Which of 11 crystals that contain selenium has a band gap of 0.23 eV, within 0.04 eV? The band gap is calculated with PBE+D3 in GPAW, one candidate at a time. All structures were first relaxed with r2SCAN+D3(BJ). Only then were the listed properties calculated, with a different method. Each candidate's mean atomic mass is known from the start and appears in the following table.

```
candidate	mean atomic mass (u)
Ga2SeS (P6_3mc)	63
Al6Te2Se3S (Cm)	57
BiSe (P-3m1)	144
GaInSeS (R3m)	74
GaIn3Se3S (Pm)	85
Ga8Te3Se3S2 (Pm)	78
In8Te3Se3S2 (Pm)	100
As2Se3 (P2_1/c)	77
BiSbTe2Se (P2_1/m)	133
Al8Te3Se3S2 (Pm)	56
In6Te2Se3S (Cm)	101
```

Within crystals that contain selenium, the band gap has mostly been smaller where the mean atomic mass is higher, according to earlier results. This rule, limited to crystals that contain selenium, steers the choice of candidates.

The search starts with In8Te3Se3S2, which gives 0.32 eV. Since the result lies above the target, we turn to a crystal with a higher mean atomic mass. This is BiSbTe2Se, at 133 u, and it gives 0.20 eV. The search ends with this crystal, after two runs.